## The volume per atom of Cd2SnTeSe2 (P3m1) as a function of pressure

We search for the pressure that brings the volume per atom of Cd2SnTeSe2 (P3m1) to 24.1 Å³, with a tolerance of 0.1 Å³. Each run uses SevenNet-0 in SevenNet. Only the settings 0, 1.5, 3, 4.5 and 6 GPa are available for runs.

A first run at 0 GPa returns 26.5 Å³.

So far the result is too high. We know that pressure lowers the volume per atom. This points to 1.5 GPa as the next setting, which gives 25.8 Å³.

The last two runs define a line that meets the target near 5.1 GPa. Running at 4.5 GPa, the nearest setting, gives 24.7 Å³.

A straight line through the last two points hits the target at about 6.1 GPa. At 6 GPa, the closest available, we obtain 24.2 Å³.

The result lies within the tolerance, and the target of 24.1 Å³ is met after four runs.